Target lattice parameter c of Ga2TeS2 (I4_1md): scan over share of Ga replaced by In

The question was at which share of Ga replaced by In the lattice parameter c of Ga2TeS2 (I4_1md) would come to 10.61 Å, with a tolerance of 0.04 Å. Calculations with r2SCAN in the unnamed plane-wave code were used to answer it. Runs could be carried out only at 0, 25, 50, 75 and 100 %.

At 25 %, the first calculation gave 10.42 Å.

Because the value was too low and one run could not tell the direction, the next run was placed at 50 %. It gave 10.63 Å. This met the requirement, and no further runs were made.